### Adjustment of biaxial strain in the (10-10) plane to obtain a prescribed in-plane stress for Ga6As5P (P3m1)

For Ga6As5P (P3m1), the biaxial strain in the (10-10) plane is varied until the in-plane stress comes within 0.40 GPa of −2.07 GPa, with each setting calculated in VASP at the r2SCAN level. The available settings are limited to -2.4, -1.2, +1.2 and +2.4 %, and no runs are possible at other values.

At +1.2 %, a value of 1.94 GPa is obtained in the first run. The next setting is −2.4 %, since the value so far is too high and more stretching needs more tensile stress. The run with −2.4 % returns −4.36 GPa. From a linear estimate based on the last two results, the target is expected near −1.1 %. The closest setting that can be used is −1.2 %, where −2.10 GPa is obtained. The target is thereby met within the tolerance, so no further runs are made.

All runs described above are listed in the table below in the order in which they were carried out.

```
strain (%)  in-plane stress (GPa)
1.2                          1.94
−2.4                        −4.36
−1.2                        −2.10
```